### Finding a target strain normal to the plane for AlGaIn2As4 (Pm) by varying the biaxial strain in the (100) plane

Our question is simple to state: what biaxial strain in the (100) plane brings the strain normal to the plane of AlGaIn2As4 (Pm) to 1.5 %, to within 0.1 %? Calculations with PBE in CP2K will tell us. Runs are available at -3, -1.5, +1.5 and +3 % and at no other settings.

A first calculation at +3 % yields -1.4 %. The result is too low, and a crystal that is stretched in a plane usually gets thinner across it. Following that, we choose -1.5 % for the next run and obtain 0.7 %. A straight line through the last two runs reaches the target at about -3.2 %. The nearest available setting is -3 %, which gives 1.4 %. This is within the tolerance of the target, so the search ends here after three runs.

The table below lists every run described above, in the order in which it was made.

| strain (%) | normal strain (%) |
|---|---|
| 3 | -1.4 |
| -1.5 | 0.7 |
| -3 | 1.4 |